You wanted to know what pressure brings the band gap of SnSeS (P3m1) to 1.353 eV, give or take 0.020 eV. I ran G0W0@PBE calculations in ABINIT 10.8.3 to find out. These calculations start from structures relaxed earlier with PBE+D3(BJ). The calculations can only be run at 0, 1, 2 and 3 GPa.

To begin with I did a run at 3 GPa and got 1.035 eV.

The opening run took the setting at one limit of the range and fell short. Every remaining candidate therefore lay on one side, and 2 GPa came next, giving 1.129 eV.

Fitting a straight line to the last two runs points to about −0.4 GPa. The run at 0 GPa, as close to that as the settings allow, gave 1.362 eV.

That falls within the tolerance, so no further runs were needed.

Below is a summary of each run mentioned above, kept in the order I ran them.

```
pressure (GPa)	band gap (eV)
3	1.035
2	1.129
0	1.362
```